Pressure as a control parameter for the density of LuAlO3 (C2/m)

At which pressure does the density of LuAlO3 (C2/m) reach 7.198 g/cm³, within 0.020 g/cm³? This section answers the question with PBE calculations in VASP. Calculations are available only at 0, 2, 4 and 6 GPa.

At 0 GPa, the starting point, the value is 7.088 g/cm³. It is known that pressure raises the density. Given a result that is too low, the search continued with 2 GPa, which gave 7.191 g/cm³. With this result inside the tolerance, the search is complete.